Among 13 crystals that contain germanium, one with a volume per atom of 14.67 Å³, to within 0.80 Å³, is sought. Each candidate is calculated in turn with r2SCAN+D3(BJ) in VASP.

The candidates and their known mean atomic masses are:

\begin{tabular}{lrr}
\hline
candidate & structure & mean atomic mass (u) \\
\hline
MgGeO3 & Pnma & 29 \\
Cu2GeSnO6 & Pmm2 & 41 \\
Ge2SeS3 & P3m1 & 53 \\
MgGeH6 & R-3 & 13 \\
GeSe2 & CdI2 type & 77 \\
CaGe2 & CdI2 type & 62 \\
GeSeS & C2/m & 61 \\
Si4GeSn3 & P3m1 & 68 \\
CrGeTe3 & R-3 & 101 \\
CuGeO3 & Pmma & 37 \\
Al2GeTe4 & R-3m & 91 \\
SiGeSn2 & R3m & 85 \\
InGeTe3 & R-3 & 114 \\
\hline
\end{tabular}

The choice among crystals that contain germanium is guided by earlier results. Within crystals that contain germanium, a higher mean atomic mass mostly comes with a larger volume per atom.

1. First, MgGeO3 is calculated: 9.08 Å³.
2. The target lies above this value, so Ge2SeS3, at a higher mean atomic mass of 53 u, is calculated next: 20.44 Å³.
3. A straight line through the last two points suggests a mean atomic mass of about 41 u, so Cu2GeSnO6, with 41 u, is next. It gives 11.87 Å³.

Over three runs, no crystal with the wanted mean atomic mass was found. The rule guiding the search, together with the results, puts this value between 41 u and 53 u. None of the untried candidates lies in that interval. Cu2GeSnO6 came closest, at 11.87 Å³.